This memo tracks a search: for SnPbTeSe (P2_1/m), what biaxial strain in the (100) plane brings the in-plane stress to -1.1 GPa within 0.2 GPa? Each run uses PET-OMAD-S in UPET. For this study, runs are limited to -2.4, -1.2, +1.2 and +2.4 %, with nothing in between.

At +2.4 %, the first result is 1.5 GPa.

So far the result is too high. We know that more stretching needs more tensile stress, so that points to +1.2 % as the next setting. It gives 0.9 GPa.

The straight line through the two most recent runs hits the target around -2.8 %. At -2.4 %, the nearest available setting, we get -2.2 GPa.

A linear estimate from the last two points puts the target near -1.1 %, so we run the closest setting, -1.2 %, and get -1.1 GPa.

Close enough to the target of -1.1 GPa, so we are done after four runs.